**Mg2C (antifluorite): mean nearest-neighbour distance against thickness of a film with (110) faces**

For Mg2C (antifluorite), the mean nearest-neighbour distance should be 2.2895 Å, within 0.0050 Å. Which thickness of a film with (110) faces gives this? PET-OMAD-S calculations in UPET 0.3.1 are used to find out. The choice of setting is limited to 3.8, 7.7, 11.5 and 15.3 Å.

We begin at 15.3 Å and get 2.3042 Å.

Run one used an end setting and came out too high. That leaves settings on one side only. Next is 11.5 Å, which gives 2.2902 Å. This is within the tolerance of the target value. We stop here after two runs.